## Matching a required effective electron mass within crystals of four elements

The task is to find, among 10 crystals of four elements, one whose effective electron mass equals 0.336 mₑ within 0.050 mₑ. Each candidate is calculated in turn with VASP at the r2SCAN level.

For each candidate, the band gap from earlier calculations is given in the table below.

| candidate | structure | band gap (eV) |
|---|---|---|
| MgSc4ZnSe8 | F-43m | 1.0 |
| RbNaBeF4 | P6_3 | 7.0 |
| ZrHfSiO6 | P3m1 | 2.9 |
| ZrTi2GeO8 | Cm | 3.0 |
| Mg2NbAlO6 | Fm-3m | 2.4 |
| HfGeSn4N8 | Pm | 0.9 |
| AlGaTeS2 | Imm2 | 2.4 |
| Y2Sc3Al3N8 | Cm | 1.3 |
| YSc2In2N5 | C2/m | 1.8 |
| Ba3Ti2SnO9 | Cmmm | 2.7 |

In earlier results for crystals of four elements, the band gap and the effective electron mass mostly rise together: a larger band gap is accompanied by a larger effective electron mass. The choice of candidates follows this trend. For ZrTi2GeO8, the first candidate, an effective electron mass of 1.201 mₑ is calculated. Too high a value calls for a smaller band gap, and MgSc4ZnSe8, with 1.0 eV, is calculated next, yielding 0.318 mₑ. The search is ended here, since this crystal is the one sought. It was found after two runs.